The task is to find the biaxial strain in the (0001) plane at which Mg6ZnS7 (R-3m) has a mean nearest-neighbour distance of 2.555 Å, to within 0.001 Å. Calculations with PET-OMat-S+D3(BJ), run in UPET, are used for this. Runs can be carried out at -2.25, -1.5, -0.75 and 0 %, and at no other setting.

At 0 %, the starting point, the result is 2.564 Å.

Result so far: too high. Physical basis for the next step: stretching a crystal usually moves its atoms apart. Next setting: -0.75 %, giving 2.555 Å.

This is within the tolerance, so the search ends.